Screening films with (100) faces that contain oxygen for a specified work function

Among 12 films with (100) faces that contain oxygen, one with a work function of 5.733 eV, within 0.100 eV, was to be found. Candidates were calculated one at a time with PBEsol in Quantum ESPRESSO 7.5.

The table below gives the mean nearest-neighbour distance for each candidate, as obtained in earlier calculations.

```
candidate      crystal structure    film  mean nearest-neighbour distance (Å)
NaNiO2(100)                 C2/m  10.0 Å                                 1.97
WMoO4(100)                  Cmmm   3.5 Å                                 1.95
SrRuO3(100)                 Pnma   8.2 Å                                 2.03
SrFe2O3(100)                Cmmm   7.7 Å                                 1.99
RuWO4(100)                  Cmmm  10.2 Å                                 1.92
TiCrO4(100)                 Cmmm   6.4 Å                                 1.81
HfVO4(100)               P-42_1m   4.7 Å                                 1.83
Ti2O3(100)                  Pnma  15.6 Å                                 2.00
KLaNb2O6(100)              I-42m   8.5 Å                                 2.07
TiRuO4(100)                 Cmmm   9.7 Å                                 1.90
IrWO4(100)               P-42_1m   6.9 Å                                 1.89
TaCrO4(100)                 Cmmm   9.7 Å                                 1.91
```

The candidates were chosen with the help of earlier results for films with (100) faces that contain oxygen, in which a larger mean nearest-neighbour distance mostly goes together with a smaller work function. The search was started with SrRuO3(100), which gave 4.521 eV. Too low a result was obtained, and the next candidate, WMoO4(100), was picked for its smaller mean nearest-neighbour distance of 1.95 Å. Its result is 5.774 eV. The target of 5.733 eV is met within the tolerance, so this crystal is the one that was sought.